### Search over share of Ge replaced by C for a chosen lattice parameter b of Si7Ge4Sn3 (Cm)

The aim is to find the share of Ge replaced by C that brings the lattice parameter b of Si7Ge4Sn3 (Cm) to 3.831 Å, with a tolerance of 0.020 Å. Runs were done with PET-MAD-S 1.6 in UPET. Apart from 0, 25, 50 and 75 %, no settings are accessible to the runs.

A first calculation was made at 0 %, giving 4.061 Å. 50 % was taken next, giving 3.837 Å. This follows because the first run, made at an extreme setting, was too high, so only settings on one side were left. The result is close enough to the target of 3.831 Å, and two runs were needed in total.